# Solution: choosing the biaxial strain in the (001) plane that gives Mg3MnO4 (Pm-3m) its wanted density

Using rigid-ion Morse in LAMMPS, runs at several settings of biaxial strain in the (001) plane are made until the density of Mg3MnO4 (Pm-3m) lies within 0.010 g/cm³ of 3.922 g/cm³. Results can be obtained for -2, -1, 0, +1 and +2 %, and for no other settings.

Run one is made at 0 % and gives 4.030 g/cm³. Here the value is too high. It is known that stretching a crystal usually lowers its density, so +1 % is chosen next. The run gives 3.977 g/cm³.

The straight line through the last two points meets the target near +2.0 %. Next, then, is +2 %, with 3.925 g/cm³. Since this lies within the tolerance of the target value, no further runs are needed.

All runs described above are listed below in the order in which they were made.

| strain (%) | density (g/cm³) |
|---|---|
| 0 | 4.030 |
| 1 | 3.977 |
| 2 | 3.925 |